## Tuning the mean nearest-neighbour distance of Ge2Sb2Te5 (P-3m1) by biaxial strain in the (0001) plane

We run CP2K with rev-vdW-DF2 at several values of the biaxial strain in the (0001) plane until the mean nearest-neighbour distance of Ge2Sb2Te5 (P-3m1) lies within 0.0010 Å of 3.0389 Å. The setup permits runs at -1, -0.5, 0, +0.5 and +1 %. No intermediate or further settings enter the calculation.

Starting at +0.5 %, we find 3.0335 Å.

The current value is too low. Since stretching a crystal usually moves its atoms apart, the search moves to +1 %, which gives 3.0394 Å.

The value falls within the tolerance. We stop the search.

Between the runs, linear interpolation puts the exact value of 3.0389 Å near +0.958 %.